## Screening crystals that contain caesium by density

This search looked for a density of 5.629 g/cm³, within 0.060 g/cm³, among 9 crystals that contain caesium. The density was computed candidate by candidate with PET-MAD-S 1.6 in UPET. The mean atomic mass of each candidate was already known and is listed below.

| candidate | mean atomic mass (u) |
|---|---|
| Cs5RbBr6 (P2/m) | 102 |
| CsZrBr3 (P6_3/mmc) | 93 |
| Cs2Ca2SbAs (P4mm) | 90 |
| Cs2AgAsCl6 (Fm-3m) | 66 |
| Cs4Ag2BiSb (Amm2) | 135 |
| Cs2PtI3F3 (Fmm2) | 100 |
| Cs2AgF4 (I4/mmm) | 64 |
| Cs2BiSbTe4 (C2/m) | 138 |
| CsKPdBr4 (Pmmm) | 85 |

Earlier data on crystals that contain caesium linked a higher mean atomic mass with a higher density in most cases. This relation, limited to crystals that contain caesium, directed the search.

First, CsZrBr3 was calculated. Its density came out as 4.649 g/cm³. Too low. A higher mean atomic mass was sought, and Cs4Ag2BiSb, at 135 u, gave 5.215 g/cm³. Below target, so the search moved to a higher mean atomic mass: Cs2BiSbTe4 (138 u) gave 5.637 g/cm³. With this result inside the tolerance, the crystal was identified and no further candidates were examined. The search used three runs.